### Finding a crystal with a chosen mean nearest-neighbour distance among crystals of space group R-3m

Question: which of 12 crystals of space group R-3m reaches a mean nearest-neighbour distance of 2.761 Å, within 0.050 Å? I answer it one calculation at a time, with PBEsol in VASP. The mean atomic mass is known in advance for all candidates:

```
candidate	mean atomic mass (u)
ZrTaW2N4	86.99
Zr3Ge3N8	43.12
TiB12C2	13.44
AlCo3SnS2	55.23
K3Ag3As2	73.84
HoScSb2	113.35
Mg4CdTe4Se	79.90
LaSb5O12	52.21
B6P	13.69
MgMn4O8	28.62
Al2Mo5	76.24
CaSn4O8	49.45
```

Among crystals of space group R-3m, a higher mean atomic mass has mostly gone with a larger mean nearest-neighbour distance in earlier results. This guides my choice. I start with MgMn4O8. Its mean nearest-neighbour distance comes out at 1.923 Å. That is below the target. Next is ZrTaW2N4, with a higher mean atomic mass of 86.99 u. Result: 2.168 Å. Too low a result was obtained, and the next candidate, HoScSb2, was picked for its higher mean atomic mass of 113.35 u. Its result is 2.955 Å. I made three runs in total and found nothing. Judging by those results and the search rule, the wanted mean atomic mass lies between 86.99 u and 113.35 u. I have no untried candidate there. The closest I got was 2.955 Å, for HoScSb2.